**Which of the films that contain antimony has the wanted surface energy**

Among 12 films that contain antimony, we look for a surface energy of 0.78 J/m², within 0.02 J/m². Calculations with PET-OMat-S in UPET handle one candidate at a time. Each candidate's mean nearest-neighbour distance is already known from past calculations. The table gathers them in one place.

| candidate | crystal structure | film | mean nearest-neighbour distance (Å) |
|---|---|---|---|
| GaIn2SbAs2(11-20) | P3m1 | 8.6 Å | 2.6195 |
| OsSbSe(010) | P2_1/c | 9.5 Å | 2.4971 |
| AlGa4Sb2As3(11-20) | R3m | 8.3 Å | 2.5333 |
| InCu2Sb(11-20) | P-6m2 | 6.3 Å | 2.5901 |
| Al3Ga2Sb5(010) | Cm | 8.8 Å | 2.6828 |
| Al4SbAsP2(010) | Cm | 10.1 Å | 2.4116 |
| Ru2Sb2TeS(001) | P2_1 | 6.0 Å | 2.4257 |
| Co2SbAsSe2(001) | P2_1 | 11.6 Å | 2.3752 |
| AlGaSbAs(010) | Cm | 8.4 Å | 2.5186 |
| GaIn4Sb3As2(11-20) | R3m | 4.5 Å | 2.6618 |
| Al4InSb5(11-20) | R3m | 8.8 Å | 2.7013 |
| Ga3Sb2P(010) | Imm2 | 6.3 Å | 2.5015 |

In earlier results for films that contain antimony, those with a larger mean nearest-neighbour distance mostly had a lower surface energy. This rule shapes which candidate comes next.

Starting with Ga3Sb2P(010), we get 0.48 J/m². This is below the target. A candidate with a smaller mean nearest-neighbour distance should help, and Co2SbAsSe2(001) has one, at 2.3752 Å. Its result is 0.78 J/m². That makes this crystal the answer. It took two runs to find it.